A survey of crystals of space group I4/mmm in pursuit of a target transverse speed of sound

Here, 9 crystals of space group I4/mmm are candidates for a transverse speed of sound of 4.9 km/s, with a tolerance of 0.1 km/s. Their transverse speeds of sound are calculated singly with SevenNet-l3i5, run in SevenNet, until one fits.

The mean atomic mass is already known for each candidate and is listed in the following table.

```json
[
  {"candidate": "Sc2AlN3", "mean atomic mass (u)": 26},
  {"candidate": "Ba2Sr2P2O", "mean atomic mass (u)": 75},
  {"candidate": "Mg2Bi", "mean atomic mass (u)": 86},
  {"candidate": "Sc2InN3", "mean atomic mass (u)": 41},
  {"candidate": "Al4Co2RhRu", "mean atomic mass (u)": 54},
  {"candidate": "Hf2TiN2O", "mean atomic mass (u)": 75},
  {"candidate": "Fe2Ni", "mean atomic mass (u)": 57},
  {"candidate": "Sr2Ti2P2OF2", "mean atomic mass (u)": 43},
  {"candidate": "Ni3Os", "mean atomic mass (u)": 92}
]
```

Among crystals of space group I4/mmm, previous calculations indicate that a higher mean atomic mass usually goes with a lower transverse speed of sound. This trend informs which candidate to examine next.

Beginning with Mg2Bi, the transverse speed of sound is found to be 1.3 km/s. Too low, then. Moving to a lower mean atomic mass leads to Sc2AlN3 (26 u), for which the calculation returns 5.8 km/s. A linear estimate from the last two results gives a mean atomic mass of about 38 u. Sc2InN3 is nearest among those left. Its mean atomic mass is 41 u, and it gives 4.4 km/s. The results gathered so far, read alongside the guiding rule, place the mean atomic mass of the sought crystal somewhere between 26 u and 41 u. No untested candidate sits within those bounds, and so the search ends here. The closest value came from Sc2InN3, with 4.4 km/s.